**Finding the share of N replaced by O at which Na3N (P6/mmm) reaches a target lattice parameter a**

The question addressed here is which share of N replaced by O brings the lattice parameter a of Na3N (P6/mmm) to 4.413 Å, to within 0.001 Å, and it is answered by a series of PBEsol calculations with VASP 6.6.1. Only the settings 0, 8.33, 12.5 and 25 % are admissible in the runs, which means that the search proceeds over these values alone.

The search opens with a run at 8.33 %, which gives 4.423 Å. Since the value is too high and a single point cannot indicate which way to proceed, a second run at 25 % follows. It gives 4.413 Å. This lies within the tolerance around the target of 4.413 Å, so the search ends here after two runs.